We want a mean nearest-neighbour distance of 2.4403 Å for LiAlPI (P6_3mc), within 0.0020 Å. The setting to change is the biaxial strain in the (0001) plane. All runs are PBEsol calculations in GPAW 26.7.0. The choice is limited to -2, -1, 0, +1 and +2 %. A run at a setting in between is not possible.

We begin with 0 % and obtain 2.4220 Å. With the value too low, and knowing that stretching a crystal usually moves its atoms apart, we choose +2 %. This run gives 2.4403 Å. This is close enough to 2.4403 Å. The search ends after two runs.